Let us ask at what strain along [010] under uniaxial stress the density of Al4SbAsP2 (Cm) equals 3.169 g/cm³, allowing a tolerance of 0.005 g/cm³. The answer comes from calculations with PBE, made in VASP 6.6.1. We are restricted to the settings -3, -1.5, 0, +1.5 and +3 %, since these are the only ones for which calculations can be run.

We begin at -1.5 % and obtain 3.243 g/cm³. It helps here to recall that stretching a crystal usually lowers its density. The value obtained so far is too high, so the next run uses +1.5 %, on the side this indicates, and yields 3.193 g/cm³. A straight line through the last two points meets the target at about +2.9 %. The nearest available setting, +3 %, yields 3.171 g/cm³. This is close enough to the target, and no further run is needed.